Using PBEsol in Quantum ESPRESSO, we vary the biaxial strain in the (001) plane for SrCaCu2O4 (P4/mmm) until its density comes to 5.452 g/cm³, within 0.008 g/cm³. Runs are possible only at the following settings: -0.5, 0, +0.5 and +1 %.

Our first run is at 0 %. It yields 5.427 g/cm³.

The value so far is too low. Since stretching a crystal usually lowers its density, the next run uses −0.5 %, which gives 5.468 g/cm³. The search stops without a setting that hits 5.452 g/cm³ within the tolerance. The results for the neighbouring settings −0.5 % and 0 % bracket the target, and −0.5 % is the closer of the two, at 5.468 g/cm³. A linear estimate places the target at roughly −0.30 %.